### Going through crystals with the Heusler structure to hit a chosen maximum zone-centre phonon frequency without LO shift

Which of these 14 crystals with the Heusler structure has a maximum zone-centre phonon frequency without LO shift of 233 cm⁻¹, within 6 cm⁻¹? We find out by calculating maximum zone-centre phonon frequency without LO shift for one candidate after another with PBEsol in VASP 6.6.1. We already have the mean atomic mass for every candidate, listed below.

| candidate | mean atomic mass (u) |
|---|---|
| InNi2Ge | 76 |
| HfPt2Sn | 172 |
| TiFe2Sn | 70 |
| TaV2W | 117 |
| MnNi2P | 51 |
| MgScAg2 | 71 |
| ZrTiNi2 | 64 |
| ZrAlNi2 | 59 |
| YPt2Sn | 149 |
| Al2NiRu | 53 |
| CoRu2Sn | 95 |
| NbPtRu2 | 123 |
| AlNi2Mo | 60 |
| TiTaRu2 | 108 |

For crystals with the Heusler structure, a higher mean atomic mass has mostly gone with a lower maximum zone-centre phonon frequency without LO shift in earlier results, so that's a useful guide here.

The first candidate is NbPtRu2, which gives 149 cm⁻¹.

Too low. Next is TiFe2Sn, whose mean atomic mass is lower at 70 u, and it gives 272 cm⁻¹.

From a straight line through the last two results, the target sits at about 87 u in mean atomic mass. Nearest of the remaining candidates is CoRu2Sn (95 u), which gives 229 cm⁻¹.

So this is the crystal we were looking for.